MgZnO2 (P3m1): choosing the biaxial strain in the (11-20) plane to reach a target mean nearest-neighbour distance

The question here is at which biaxial strain in the (11-20) plane the mean nearest-neighbour distance of MgZnO2 (P3m1) reaches 2.0061 Å, within 0.0009 Å. We answer it with MACE-MPA-0 calculations in MACE 0.3.16. For this question the available settings are 0, +1, +2 and +3 %. Intermediate values cannot be run.

A first run at 0 % yields 1.9944 Å. The result so far is too low, and stretching a crystal usually moves its atoms apart. On that basis the search continues with +2 %, which returns 2.0064 Å.

This is within the tolerance, so the search ends here. Interpolation between the runs puts exactly 2.0061 Å at roughly +1.95 %.